Which of 9 crystals that contain arsenic has a band gap of 0.6 eV, within 0.1 eV? The band gap is calculated with r2SCAN0 in VASP, one candidate at a time. These values rest on structures relaxed earlier with r2SCAN.

Below, the candidates are listed with their known mean atomic masses.

| candidate | structure | mean atomic mass (u) |
|---|---|---|
| BaAsH | R3m | 71.1 |
| Al4SbAs2P | P-42m | 51.3 |
| Ga5Sb2As2P | R3m | 77.3 |
| GaIn5As2P4 | P1 | 76.5 |
| Al6Sb2AsP3 | P3m1 | 47.8 |
| VCd2SbAs4 | Pmm2 | 87.2 |
| ZnSnAs2 | Amm2 | 83.5 |
| Al5Sb2As2P | R3m | 55.9 |
| Cd2Sn2AsP3 | C2 | 78.8 |

Earlier results for crystals that contain arsenic show that those with a higher mean atomic mass mostly have a smaller band gap. This guides the choice of the next candidate. The search begins with BaAsH, whose band gap is 2.2 eV. The result is too high. We move to a crystal with a higher mean atomic mass, VCd2SbAs4 (87.2 u), which gives 0.0 eV. Through the last two results a straight line suggests a mean atomic mass near 82.8 u. ZnSnAs2, at 83.5 u, is the nearest of the remaining candidates and gives 0.8 eV. No crystal was found. Over three runs, the results narrowed the expected mean atomic mass to the range from 83.5 u to 87.2 u, and the rule used for the search points to the same range. None of the remaining candidates has a mean atomic mass there. ZnSnAs2 came closest, with 0.8 eV.